This section asks which pressure gives VW4N5 (I4/m) a density of 14.403 g/cm³, within 0.009 g/cm³, and answers it with PBEsol calculations in VASP 6.6.1. Calculations can be done at 0, 1.5, 3 and 4.5 GPa and at no other setting.

The first run, at 0 GPa, gives 14.339 g/cm³. It is known that pressure raises the density. With the current value too low, the search continues at 1.5 GPa, which yields 14.401 g/cm³. This is within the tolerance, and the search ends.